Suppose we need the mean nearest-neighbour distance of Ge3Sn (P-6m2) to be 2.502 Å, to within 0.001 Å. At which biaxial strain in the (0001) plane does that happen? Calculations with PET-MAD-S 1.6+D3(BJ) in UPET 0.3.1 can tell us. In this tutorial, the only settings we can run are -2, -1, 0, +1 and +2 %.

At 0 %, the first run comes out at 2.492 Å. So far the value is too low. Since stretching a crystal usually moves its atoms apart, the next setting should lie on the side this points to, so we try +1 %. It gives 2.497 Å. Next, we draw a straight line through the last two points. It meets the target near +2.0 %, so we run at +2 %, the closest setting, and get 2.502 Å. Since this lies within the tolerance, no further runs are needed.

Below, each run from the steps above appears once, in the same order as in the text.

```
strain (%)	mean nearest-neighbour distance (Å)
0	2.492
1	2.497
2	2.502
```